Finding the strain along [100] under uniaxial stress that gives MnFeCo2Ni4 (Pmm2) a chosen density

The aim is to find the strain along [100] under uniaxial stress at which MnFeCo2Ni4 (Pmm2) has a density of 8.439 g/cm³, within 0.006 g/cm³. The runs were made with MACE-MPA-0 in MACE 0.3.16. The choice is limited to -2, -1, 0, +1 and +2 %, since these are the only settings at which runs can be made.

The first run, at 0 %, gives 8.498 g/cm³.
Here the value is too high, and stretching a crystal usually lowers its density. This points to +1 % as the next setting, which yields 8.469 g/cm³.
The last two results, joined by a straight line, reach the target at about +2.0 %. A run at +2 %, the nearest setting, gives 8.438 g/cm³.
This is within the tolerance of the target, so the search ends after three runs.